The question was which of 9 crystals of space group P-4m2 had a c-axis lattice thermal conductivity at 300 K of 99.76 W/(m K), within 3.00 W/(m K). I calculated the c-axis lattice thermal conductivity at 300 K for one candidate at a time with PET-OMAD-S in UPET 0.3.1.

Values of Debye temperature for all candidates were available from earlier calculations, as follows:

```
candidate  elastic Debye temperature (K)
AlBAs2                            439.96
Mg3HgS4                           253.19
GaAlN2                            707.66
Be2TeS                            436.03
GaInN2                            456.87
GaInAs2                           260.98
In2AsP                            258.72
ScInN2                            390.54
HgZnTe2                           163.64
```

I relied on a trend seen in earlier results for crystals of space group P-4m2: a higher Debye temperature mostly came with a higher c-axis lattice thermal conductivity at 300 K.

1. First I calculated ScInN2. Its c-axis lattice thermal conductivity at 300 K was 36.77 W/(m K).
2. The result fell short, so the next pick was GaAlN2, which has a higher Debye temperature (707.66 K). That gave 101.24 W/(m K).

Since that was close enough to 99.76 W/(m K), this crystal was the one sought.